Setting the volume per atom of LaAlO3 (cubic perovskite) by varying the biaxial strain in the (111) plane

At which biaxial strain in the (111) plane does the volume per atom of LaAlO3 (cubic perovskite) reach 11.56 Å³, within 0.04 Å³? Runs with PBEsol in SIESTA 5.4.2 answer this. The available settings are 0, +1.5, +3 and +4.5 %. No other setting can be run.

The search begins at 0 %, with a result of 10.81 Å³. It is known that stretching a crystal usually gives it more volume. Because the current value is too low, the next run used +3 % and obtained 11.32 Å³.

A linear estimate puts the target at roughly +4.4 %, so the next run is at +4.5 %, the closest setting. It gives 11.59 Å³. That result is within the tolerance, and the search stops after three runs.